# Films with (110) faces: screening by electron affinity

This entry searches 15 films with (110) faces for an electron affinity of 3.81 eV within 0.10 eV. Each candidate is calculated in turn with r2SCAN in VASP. The crystal structures were relaxed beforehand with PBEsol. Earlier calculations give the band gap of each candidate, listed below.

| candidate | crystal structure | film | band gap (eV) |
|---|---|---|---|
| CdS(110) | rock salt | 17.2 Å | 0.325 |
| Si(110) | C2/m | 10.2 Å, H-capped | 1.643 |
| MgSiAs2(110) | I-42d | 6.3 Å | 0.571 |
| Ge2N2O(110) | Cmc2_1 | 19.7 Å | 2.555 |
| LiZn2CuP2(110) | – | 8 Å, Cu at the surface | 0.950 |
| ScInN2(110) | P4/mmm | 6.8 Å | 0.162 |
| LiGaS2(110) | Pna2_1 | 10.1 Å | 2.260 |
| InSb(110) | zinc blende | 13.8 Å | 0.855 |
| CsKS(110) | half-Heusler | 13.7 Å | 2.188 |
| GaBi(110) | zinc blende | 9.0 Å | 0.217 |
| CaTe(110) | – | 9 Å, Ca at the surface | 1.960 |
| RbKCl2(110) | – | 9 Å, Rb at the surface | 5.162 |
| Ti3Sn3Se2S10(110) | – | 8 Å, Se at the surface | 0.800 |
| GeSe2(110) | I-42d | 10.2 Å | 1.666 |
| HfSiO4(110) | I4_1/amd | 9.3 Å | 5.080 |

Earlier results for films with (110) faces show that those with a larger band gap mostly have a smaller electron affinity. This trend guides the choice of candidates, and it applies only to films with (110) faces. Starting with CdS(110), the calculated electron affinity is 4.81 eV. The result exceeds the target. Next is Si(110), whose band gap is larger at 1.643 eV, and it gives 3.38 eV. The last two results, joined by a straight line, point to a band gap of about 1.247 eV. Of the remaining crystals, LiZn2CuP2(110) (0.950 eV) is nearest, with 3.72 eV. With this result the crystal meets the target of 3.81 eV, after three runs in all.